13 point defects in crystals that contain selenium. Looking for a change in volume per atom of 3.2 % (within 0.2 %). One calculation per candidate, PBE+D3(BJ) in VASP.

Distance to the site's neighbours of the candidates, from earlier calculations:

\begin{tabular}{lrrr}
\hline
candidate & crystal structure & defect & mean distance to neighbours (Å) \\
\hline
NbWTeSe3 & P3m1 & P-doped, cell of 24 atoms & 2.435 \\
WMoSe2S2 & P3m1 & Cl-doped, cell of 24 atoms & 2.510 \\
TaSe2 & P6\_3/mmc & Bi-doped, cell of 24 atoms & 2.817 \\
VSn4Se5S5 & Cm & 10\% Cl & 2.710 \\
Bi4Se3 & R-3m & Pb-doped, cell of 28 atoms & 3.049 \\
GaInSe2 & R3m & 25\% Pb, +2\% biaxial strain in the (0001) plane & 2.852 \\
Hf2TiSe3S3 & P3m1 & 16.7\% As & 2.576 \\
Al4Se3S & P3m1 & As-doped, cell of 32 atoms & 2.416 \\
Hf5Se8S2 & P3m1 & 12.5\% Sb & 3.019 \\
GaIn3TeSe3 & P3m1 & Hg-doped, cell of 32 atoms & 2.842 \\
Ga2In2Se3S & P3m1 & 16.7\% As & 2.396 \\
Mo2SeS3 & P3m1 & 16.7\% Sb & 2.879 \\
TiSn2Se4S2 & P3m1 & 12.5\% Nb & 2.493 \\
\hline
\end{tabular}

We pick using a trend seen before in point defects in crystals that contain selenium. Those with a larger distance to the site's neighbours mostly have a larger change in volume per atom. The trend is not assumed beyond point defects in crystals that contain selenium. Run 1 is Ga2In2Se3S with 16.7% As. Its change in volume per atom comes out at −0.3 %. Under target, so larger distance to the site's neighbours next. Candidate Mo2SeS3 with 16.7% Sb, distance to the site's neighbours 2.879 Å. Result: 3.2 %. That matches the target of 3.2 %. This is the crystal we looked for.